### Determination of the biaxial strain in the (0001) plane at which SiSn (P-6m2) attains a specified volume per atom

For SiSn (P-6m2), runs with MS2 in GPAW were used to locate the biaxial strain in the (0001) plane that gives a volume per atom of 27.61 Å³ ± 0.05 Å³. Results exist for the settings 0, +0.75, +1.5 and +2.25 % only. Intermediate settings were not computed.

The run at 0 %, the first of the series, gives 26.94 Å³. As stretching a crystal usually gives it more volume, and the value obtained so far was too low, the search continued with +1.5 %. The result was 27.62 Å³. This is within the tolerance, and the search ends here. By interpolation between runs, the setting for exactly 27.61 Å³ is about +1.478 %.